The task is to find the pressure that gives KLiNb2O6 (R32) a density of 4.94 g/cm³. The result may differ from the target by 0.02 g/cm³. Each run uses PBEsol in VASP. Calculations are available only at 0, 3, 6 and 12 GPa.

A first calculation at 0 GPa yields 4.57 g/cm³. At this point the value is too low. The relevant fact is that pressure raises the density. This points to 3 GPa as the next setting. The run gives 4.68 g/cm³. A linear estimate from the last two runs puts the target near 10.1 GPa. The closest setting that can be used is 12 GPa. The run there gives 4.94 g/cm³. The result lies within the tolerance. The search took three runs in total.